Which of the 13 films with (110) faces reaches a minimum direct gap of 2.54 eV, within 0.10 eV? The candidates are calculated in turn with HSE06, using the unnamed code. For each candidate, the mean nearest-neighbour distance has already been calculated. These values are collected in the following table.

```json
[
  {"candidate": "CuBSe2(110)", "crystal structure": "I-42d", "film": "5.6 Å", "mean nearest-neighbour distance (Å)": 2.08},
  {"candidate": "CdSn4Se5(110)", "crystal structure": "I4/m", "film": "13.2 Å", "mean nearest-neighbour distance (Å)": 2.72},
  {"candidate": "AlWO4(110)", "crystal structure": "C2/m", "film": "9.7 Å", "mean nearest-neighbour distance (Å)": 1.85},
  {"candidate": "Ca2Ge3O8(110)", "crystal structure": "C2/m", "film": "15.4 Å", "mean nearest-neighbour distance (Å)": 1.89},
  {"candidate": "Ti3Pb2O8(110)", "crystal structure": "C2/m", "film": "5.3 Å", "mean nearest-neighbour distance (Å)": 1.91},
  {"candidate": "GaAlSb2(110)", "crystal structure": "I-42d", "film": "8.7 Å", "mean nearest-neighbour distance (Å)": 2.65},
  {"candidate": "TiO2(110)", "crystal structure": "Pbcn", "film": "10.5 Å", "mean nearest-neighbour distance (Å)": 1.84},
  {"candidate": "Cd2SeS(110)", "crystal structure": "I-42d", "film": "6.3 Å", "mean nearest-neighbour distance (Å)": 2.52},
  {"candidate": "Mg2SbN3(110)", "crystal structure": "Cmc2_1", "film": "10.2 Å", "mean nearest-neighbour distance (Å)": 1.97},
  {"candidate": "LaNbO4(110)", "crystal structure": "C2/c", "film": "9.8 Å", "mean nearest-neighbour distance (Å)": 1.94},
  {"candidate": "La2SeNF(110)", "crystal structure": "C2/m", "film": "15.1 Å", "mean nearest-neighbour distance (Å)": 2.45},
  {"candidate": "AuSbTe(110)", "crystal structure": "C2/c", "film": "12.6 Å", "mean nearest-neighbour distance (Å)": 2.70},
  {"candidate": "ZnMoO4(110)", "crystal structure": "P2/c", "film": "10.8 Å", "mean nearest-neighbour distance (Å)": 1.81}
]
```

The choice is guided by earlier results for films with (110) faces, which show that those with a larger mean nearest-neighbour distance mostly have a smaller minimum direct gap.

We begin with GaAlSb2(110), which gives 1.73 eV. The result falls short of the target. The next candidate therefore has a smaller mean nearest-neighbour distance: La2SeNF(110) (2.45 Å), which gives 3.08 eV. According to a straight line through the last two points, the target lies at a mean nearest-neighbour distance of about 2.53 Å. The remaining candidate closest to this is Cd2SeS(110) (2.52 Å), giving 2.50 eV. Since this is within the tolerance, this crystal is the one that was looked for.